In this section, 12 crystals that contain tantalum were searched for one with a formation energy of -0.5565 eV/atom to within 0.1000 eV/atom. The runs were made one after another with r2SCAN in VASP. For each candidate, the mean nearest-neighbour distance was available from previous calculations, as the table shows.

| candidate | mean nearest-neighbour distance (Å) |
|---|---|
| TaRu2 (P6_422) | 2.651 |
| LuHf2TaO8 (I-4) | 1.996 |
| TaSbO5 (Cmcm) | 1.890 |
| Ti2TaRu4Mo (P4/mmm) | 2.675 |
| TaNb4N5 (Amm2) | 2.225 |
| TaNbAs4 (P2/m) | 2.605 |
| YHf2TaO8 (I-4) | 1.997 |
| Ti4TaW3C4 (Cm) | 2.101 |
| K3TaNb2O9 (Amm2) | 2.088 |
| TaNbCN (P4/mmm) | 2.215 |
| Ta2Nb2CrN5 (P-6m2) | 2.186 |
| La3Y3TaNbO14 (P1) | 2.106 |

In choosing among the candidates, use was made of earlier results for crystals that contain tantalum: those with a larger mean nearest-neighbour distance had mostly shown a higher formation energy.

For K3TaNb2O9, the first candidate, the formation energy was -2.8676 eV/atom. Since the result was too low, the search moved to TaNbAs4, a crystal with a larger mean nearest-neighbour distance of 2.605 Å. Its value was -0.5794 eV/atom. It was thus the crystal that had been looked for, with a result matching the target of -0.5565 eV/atom.